**A target volume per atom among crystals with the rock-salt structure**

Here are 8 crystals with the rock-salt structure. We want one whose volume per atom comes to 11.73 Å³, within 0.10 Å³. Candidates are calculated one after another with revPBE in VASP. The following table lists the known mean atomic mass of each candidate:

| candidate | mean atomic mass (u) |
|---|---|
| ZrC | 51.6 |
| HfN | 96.2 |
| LaAs | 106.9 |
| VC | 31.5 |
| ZrN | 52.6 |
| TiC | 29.9 |
| TiN | 30.9 |
| ScN | 29.5 |

For crystals with the rock-salt structure, the mean atomic mass and the volume per atom tend to rise together. Earlier results show that a higher mean atomic mass mostly means a larger volume per atom. The search follows that hint.

The search opens with LaAs. Its volume per atom is 30.23 Å³. The result is too high. The next pick is ScN, with a lower mean atomic mass of 29.5 u. It returns 11.72 Å³. That result is close enough to the target of 11.73 Å³. The search ends with this crystal.